Screening crystals that contain tellurium for a target Young's modulus

We ask which of 15 crystals that contain tellurium has a Young's modulus of 63.3 GPa, within 2.0 GPa, and calculate the Young's modulus one candidate at a time with PBE in the unnamed code. From earlier calculations, the volume per atom of each candidate is known:

```
candidate	volume per atom (Å³)
Cd6TeSe2S3 (Cm)	28.81
Ge3SnTe2SeS (Pm)	26.95
NaLiSc2Te4 (P4/mmm)	26.59
Sr2YInTe5 (Cmc2_1)	34.90
CsYZnTe3 (Cmcm)	37.63
Zn5TeSe3S (Imm2)	23.96
Sc2Sn2Te5 (Cm)	32.21
TiZnTeC (R3m)	19.83
NaSc2CuTe4 (P4/mmm)	25.86
Cd6Te2SeS3 (P31m)	29.84
Be3HgTe2S2 (R3m)	21.53
Zr4TeS3O4 (R3)	16.56
CdSn2Te2Se (P3m1)	29.75
CdSn3Te4 (Pm-3m)	31.77
Mg2Cd4TeS5 (P3m1)	26.68
```

The search draws on earlier results for crystals that contain tellurium, in which the Young's modulus is mostly lower where the volume per atom is larger.

1. The first candidate is CdSn2Te2Se, and its Young's modulus comes out as 43.3 GPa.
2. Since the value lies below the target, we choose a smaller volume per atom and calculate NaSc2CuTe4 (25.86 Å³), which gives 66.0 GPa.
3. From a linear estimate, the target lies at a volume per atom of about 26.32 Å³. Among the candidates left, NaLiSc2Te4 is closest with 26.59 Å³, giving 64.1 GPa.

That matches the target of 63.3 GPa, and the search stops after three runs.